For BN (wurtzite), what pressure gives a lattice parameter c of 4.1628 Å within 0.0020 Å? Calculations with MACE-MPA-0, done in MACE, will tell us. The available settings are 0, 2.5, 5, 7.5 and 10 GPa. Any answer therefore has to be one of these values.

To start, we try 0 GPa, which gives 4.1848 Å.
The result so far is too high. Since pressure usually shortens the lattice parameters, the next setting should lie on the side that corrects this, so we ran 2.5 GPa, which gave 4.1767 Å.
Assuming the result changes linearly through the last two runs, the target lies at about 6.8 GPa. Using the nearest possible setting, 7.5 GPa, we obtain 4.1616 Å.
The value is within the tolerance, which completes the search after three runs.